Among 13 crystals of space group Pm, the aim was to find one with an effective hole mass of 1.175 mₑ within 0.040 mₑ. The effective hole mass was calculated for one candidate at a time with mBJ in VASP. The geometries used here were taken from earlier relaxations with r2SCAN. Values of the band gap from earlier calculations are given for all candidates in the table that follows.

| candidate | band gap (eV) |
|---|---|
| Zn3CdO4 | 2.08 |
| Mg3Zn2CdS6 | 3.68 |
| Mg3Zn2CdTe6 | 2.32 |
| In2AsP | 1.00 |
| La2Lu2N3F3 | 2.56 |
| Al2Ga2PN3 | 1.04 |
| Al5In3Sb3As2P3 | 0.73 |
| AlGa3PN3 | 0.84 |
| ZrSnPb2O6 | 3.44 |
| MgZn2GaInO6 | 2.39 |
| MgZnCd2O4 | 2.21 |
| YSc4In3N8 | 1.90 |
| Mg2Zn3Cd3O8 | 2.25 |

Earlier results for crystals of space group Pm had shown a tendency for those with a larger band gap to have a larger effective hole mass as well, and the search made use of this.

1. A first calculation for AlGa3PN3 yielded an effective hole mass of 0.486 mₑ.
2. The next candidate, MgZn2GaInO6, was chosen for its larger band gap of 2.39 eV, because the previous value was too low. It gave 1.439 mₑ.
3. From the last two results, a straight line indicated a band gap of about 1.96 eV. Of the crystals not yet calculated, YSc4In3N8 (1.90 eV) was closest and gave 0.785 mₑ.
4. A straight line through the last two results placed the target at a band gap of about 2.19 eV. Of the remaining candidates, MgZnCd2O4 came closest (2.21 eV) and gave 1.178 mₑ.

This crystal met the requirement, and the search ended after four runs.